For HfTiO4 (C2), the biaxial strain in the (001) plane is varied until the volume per atom comes to 12.46 Å³ within 0.02 Å³. Runs use Quantum ESPRESSO with PBEsol. Only the settings -2, -1, 0, +1 and +2 % are available for runs.

The first run, at 0 %, gives 12.56 Å³. The value is too high, and stretching a crystal usually gives it more volume. The next setting is therefore −2 %, with a result of 12.39 Å³. Drawing a straight line through the last two runs puts the target at about −1.2 %. The run at −1 %, nearest to it, gives 12.47 Å³. This is within the tolerance, so the search ends.